The task is to find, among 13 crystals that contain arsenic, a crystal whose band gap is 0.25 eV. A deviation of 0.06 eV is allowed. The calculations use PBE+D3(BJ) in SIESTA, one crystal after another. The mean atomic mass of each candidate is already known. It is listed below.

```
candidate      structure  mean atomic mass (u)
RbAsO2              Pbcm                  48.1
Ga2SbAs             P3m1                  84.0
AlIn3As3N           P3m1                  76.3
Al4Sb3As           P-43m                  68.5
AlInSbAs             R3m                  84.6
In8As3P5              Pm                  81.1
Al2In3As3P2          R3m                  68.5
In5As4P              R3m                  90.5
AlGa4As5             R3m                  68.0
AlGaIn2Sb2As2       Pmm2                  90.0
Al2AsP               R3m                  40.0
Al3GaSb2As2         Pmm2                  68.0
Al6AsP5            P-4m2                  32.6
```

To choose, we look at earlier results for crystals that contain arsenic. There, a smaller band gap mostly goes with a higher mean atomic mass.

We start with In5As4P. The result is 0.00 eV. The value falls short of the target. Next is AlInSbAs, with a lower mean atomic mass, namely 84.6 u. The calculation gives 0.16 eV. The last two results define a straight line. On it, the target falls at a mean atomic mass of about 81.3 u. In8As3P5 comes closest, with 81.1 u, and gives 0.25 eV. So this is the crystal we wanted. The search took three runs.